**Biaxial strain in the (11-20) plane required for a chosen volume per atom in GaInO3 (R3c)**

At what biaxial strain in the (11-20) plane does the volume per atom of GaInO3 (R3c) reach 10.908 Å³, within 0.020 Å³? We answer this with PBEsol calculations in Quantum ESPRESSO. The settings open to us are limited to -1.6, -0.8, 0, +0.8 and +1.6 %.

The run at 0 % comes out at 11.024 Å³.
The current value is too high. As stretching a crystal usually gives it more volume, -1.6 % is the sensible next step, and it gives 10.812 Å³.
Drawing a straight line through the last two results suggests about -0.88 %. The nearest setting we can use is -0.8 %, giving 10.919 Å³.
That is within the tolerance of the target, so the search stops here.